We look for the strain along [0001] under uniaxial stress at which HfMoN2 (P-6) has a volume per atom of 11.893 Å³. A difference of 0.010 Å³ is allowed. The runs use PBE in Quantum ESPRESSO 7.5. The choice is limited to 0, +1, +2 and +3 %. A run at a setting in between is not possible.

We start at 0 %. The result is 11.757 Å³. With the value too low, and knowing that stretching a crystal usually gives it more volume, we choose +1 %. This run gives 11.827 Å³. We draw a straight line through the last two results. It meets the target near +1.9 %. We run at +2 %, the closest setting, and get 11.897 Å³. The result lies within the tolerance of the target value. We stop.